This brief looks for the pressure at which Li2Se (antifluorite) has an isotopically pure lattice thermal conductivity at 300 K of 15.05 W/(m K), to within 1.00 W/(m K). The calculations use PBEsol and are run with VASP. For reference, the available settings are 0, 2, 4, 6 and 8 GPa, and no others.

Starting at 2 GPa, the calculation gives 17.56 W/(m K). The value is above the target, and a single run cannot tell the direction, so we try 4 GPa next. The result is 23.80 W/(m K).

Since the change went away from the target, the next setting is 0 GPa, in the other direction. It yields 11.86 W/(m K). Neither 0 GPa nor 2 GPa gives a result within the tolerance, although the target of 15.05 W/(m K) lies between them and they are neighbours. The closer of the two is 2 GPa, at 17.56 W/(m K). Linear interpolation puts the target at about 1.1 GPa.